# Adjusting shear strain between [11-20] and [0001] to obtain a given mean nearest-neighbour distance for MoP (WC type)

Using SIESTA with PBEsol, I determine at which shear strain between [11-20] and [0001] the mean nearest-neighbour distance of MoP (WC type) is 2.421 Å, to within 0.002 Å. The protocol allows runs at 0, +1.2, +2.4 and +3.6 % and at no other settings.

I start at 0 %. The result is 2.445 Å. I began at the extreme setting of the range. That result was above the target, which leaves only the settings on one side. With +2.4 % I get 2.421 Å. That meets the target of 2.421 Å within the tolerance, and the search ends after two runs.